It is to be determined at which biaxial strain in the (010) plane a density of 6.644 g/cm³ ± 0.007 g/cm³ is obtained for SrBiIO2 (Cmcm). PBEsol calculations are run in SIESTA 5.4.2 for this. The runs are restricted to -1, -0.5, 0, +0.5 and +1 %.

A first run at +0.5 % gives 6.577 g/cm³. Because stretching a crystal usually lowers its density, a value that is too low indicates on which side the next setting should lie. The setting 0 % was taken and yielded 6.610 g/cm³.

A straight line through the last two runs reaches the target at about -0.52 %. The nearest available setting, -0.5 %, gives 6.645 g/cm³. This result is accepted, as it falls within the tolerance of the target. The search required three runs.